The task is to find the strain along [110] under uniaxial stress at which the mean nearest-neighbour distance of MgSiP2 (I-42d) reaches 2.3326 Å, within 0.0009 Å. This is answered by calculations with PET-OMat-S in UPET. Only the settings -4.5, -3, -1.5 and 0 % are available for the runs.

The search begins at 0 %, where the result is 2.3371 Å.

The result so far is too high, and since stretching a crystal usually moves its atoms apart, the setting -1.5 % is the appropriate next step. It gives 2.3325 Å. This is within the tolerance, and the search ends here.